Exercise: screening crystals of space group I4/mmm for a chosen Debye temperature

The task is to find, among 14 crystals of space group I4/mmm, a crystal whose Debye temperature is 319.28 K within 20.00 K. I run PBE in CP2K for one candidate after another.

From earlier calculations I already know the volume per atom of every candidate:

```
candidate  volume per atom (Å³)
Zr2N2O                     18.1
SnPb4Te5                   35.0
TiAl3                      15.9
CoNi2Ge6                   15.9
CrN                         9.0
CrReW2O12                  13.3
TiW2                       16.1
Sr4Sb2O                    31.5
ReGe2                      15.4
Ge3Se2S                    22.0
WGe2                       15.6
TaSi2                      14.7
Al2Ru                      14.0
SrLi2Si2                   21.2
```

Earlier results for crystals of space group I4/mmm show that those with a larger volume per atom mostly have a lower Debye temperature. I use this to choose the next candidate.

For Sr4Sb2O, the first candidate, I get a Debye temperature of 258.31 K.

Too low. The next candidate should have a smaller volume per atom, so I pick Ge3Se2S (22.0 Å³), which gives 318.99 K.

So this crystal is the one I wanted, and I stop here.